Screening of crystals that contain tellurium for a target maximum zone-centre phonon frequency without LO shift

To identify a crystal with a maximum zone-centre phonon frequency without LO shift of 415.2 cm⁻¹ (tolerance 10.0 cm⁻¹) among 10 crystals that contain tellurium, candidates were calculated sequentially with r2SCAN in VASP 6.6.1.

Values of mean nearest-neighbour distance for each candidate, from earlier calculations, are listed below.

```
candidate   structure  mean nearest-neighbour distance (Å)
Pb2TeSe          P4mm                                 3.03
Cd2TeSe          P3m1                                 2.71
LaCuTeO        P4/nmm                                 2.52
CdTe        rock salt                                 3.04
ScTe        rock salt                                 2.95
BeCd3TeSe3       P3m1                                 2.52
IrSbTe          P2_13                                 2.67
Hg4TeS3         P-4m2                                 2.62
Sn3Te2Se       I4/mmm                                 3.07
Al2TeSe4         I4/m                                 2.47
```

Earlier results show that maximum zone-centre phonon frequencies without LO shift of crystals that contain tellurium mostly fall as their mean nearest-neighbour distances rise. The choice of candidates follows this. Starting with CdTe, the result is 70.8 cm⁻¹. Since the value is below the target, Al2TeSe4 is chosen next for its smaller mean nearest-neighbour distance of 2.47 Å. It yields 418.8 cm⁻¹. With this result the target of 415.2 cm⁻¹ is met. This is the crystal sought.